The search covers 8 crystals of two elements. The goal is a minimum direct gap of 11.36 eV within 0.30 eV, calculated for each candidate in turn with M11 in VASP 6.6.1. A separate r2SCAN+D3(BJ) relaxation fixed the crystal structures before this step. Here is the known mean atomic mass of each candidate.

```
candidate	structure	mean atomic mass (u)
BeSe	zinc blende	44
SnF4	C2/c	39
BeSe	NiAs type	44
BeSe	P-3m1	44
GeF4	C2/c	30
BeSe	wurtzite	44
SiF4	C2/c	21
CF4	C2/c	18
```

We pick candidates with a simple rule that holds for crystals of two elements: a higher mean atomic mass usually comes with a smaller minimum direct gap.

The first candidate is BeSe (P-3m1), and its minimum direct gap comes out as 9.50 eV.

That is too low, so the next candidate has a lower mean atomic mass: GeF4, with 30 u. It gives 14.13 eV.

The last two points suggest, on a straight line, a mean atomic mass of roughly 38 u. Among the remaining crystals SnF4 is closest, at 39 u. Its result is 11.35 eV.

The value is close enough to 11.36 eV, so this crystal is the answer.